### Selecting, from films that contain silver, a crystal of given surface energy

Which of 10 films that contain silver has a surface energy of 0.9 J/m², within a tolerance of 0.1 J/m²? To answer this, the surface energy of individual candidates is calculated in turn with PET-MAD-S 1.6 in UPET.

For each candidate, the mean nearest-neighbour distance has been determined in previous calculations, as summarised in the table below.

```
candidate,crystal structure,film,mean nearest-neighbour distance (Å)
Zr2Ag(001),I4/mmm,6.1 Å,2.94
Al3Ag(111),Cu3Au type,18.8 Å,2.82
AgInTe2(110),I-42d,7.0 Å,2.75
AgPbAsS3(001),P2_1/c,7.2 Å,2.42
Ag2HgSiTe4(100),I-42m,12.6 Å,2.61
MgAl2AgAu2(10-10),P-3m1,11.6 Å,2.64
AgBiS(010),Pnma,6.6 Å,2.47
Th2Ag(101),I4/mcm,4.5 Å,3.10
SrAg4As2(10-11),R-3m,3.9 Å,2.61
BaAgRhAs2(100),I-4m2,4.4 Å,2.59
```

As earlier results for films that contain silver show, those with a larger mean nearest-neighbour distance mostly have a higher surface energy as well, and this relationship informs the order in which candidates are examined.

The search begins with AgInTe2(110), for which the calculation gives 0.3 J/m². The result is below the target, which points to a crystal with a larger mean nearest-neighbour distance. For Zr2Ag(001), with a mean nearest-neighbour distance of 2.94 Å, the value obtained is 2.6 J/m². Linear estimation from the two latest results indicates a mean nearest-neighbour distance of about 2.80 Å. Of those remaining, Al3Ag(111) (2.82 Å) is the nearest, and it gives 0.9 J/m². This crystal is therefore the one that was sought, and the search ends after three runs.